From 14 crystals that contain cadmium, a crystal with a band gap of 0.7 eV, within 0.1 eV, is to be found. Candidates are calculated singly with HSE06 in VASP.

Values of formation energy already calculated for the candidates are collected in the following table.

```
candidate,formation energy (eV/atom)
MgZn2CdS4 (I-42m),-1.0304
CdSnSb2 (I-42d),-0.0927
ZnCdSn2Sb4 (I-4),-0.1035
AlCdNO (Pmc2_1),-1.3618
RbCdF3 (cubic perovskite),-2.5610
GaCd2AgS4 (I-42m),-0.6860
HfCd2Cu4SnS8 (Amm2),-0.7072
Zn3Cd2Se4S (R3m),-0.8097
CdPb4Te5 (C2/m),-0.4462
LiInCd2Se4 (I-42m),-0.8863
ZnCdPbSe3 (P3m1),-0.6185
CdCu2GeS4 (Aem2),-0.5017
InCdBiTe (R3m),-0.3056
Cd3Hg2SeS4 (I-4m2),-0.5455
```

The choice is guided by a trend seen in earlier results for crystals that contain cadmium: as the formation energy rises, the band gap mostly falls.

A band gap of 0.0 eV is obtained for InCdBiTe, the first candidate.

This is too low, so a crystal with a lower formation energy is taken next: ZnCdPbSe3, with -0.6185 eV/atom. It gives 1.7 eV.

A straight line through the last two results puts the target at a formation energy of about -0.4344 eV/atom. CdPb4Te5 comes nearest among those left (-0.4462 eV/atom) and gives 0.7 eV.

This matches 0.7 eV within the tolerance, so the search is concluded with this crystal.